## Step by step: setting the in-plane stress of ReMoSe2S2 (Pm) with the biaxial strain in the (001) plane

Our goal is an in-plane stress of -6.07 GPa for ReMoSe2S2 (Pm), within 0.50 GPa, and the setting we can change is the biaxial strain in the (001) plane. We find it by running PBE+D3(BJ) calculations in VASP 6.6.1. To answer this, we work with a short list of settings: -2.4, -1.2, +1.2 and +2.4 %. No other settings can be used for the runs.

As a starting point we choose -1.2 %, and the calculation gives -2.84 GPa.

At this point the result is too high. Here a basic fact helps us: more stretching needs more tensile stress. Following it, we choose -2.4 % for the next run and obtain -5.94 GPa. Because this is within the tolerance, the search is finished after two runs.